**Finding the thickness of a film with (010) faces that gives Ga (Cmce) a target work function**

The question is at which thickness of a film with (010) faces the work function of Ga (Cmce) reaches 4.313 eV, within 0.020 eV. I approached it with PBEsol calculations in GPAW. No settings other than 3.8, 7.6, 11.5 and 15.3 Å can be used for the runs.

At 3.8 Å, the calculation gives 4.118 eV. With the first run at the end of the available range giving a value that is too low, all remaining settings lie on one side of it. Of these, 7.6 Å is tried next and gives 4.320 eV. This lies within the tolerance, so the search ends here.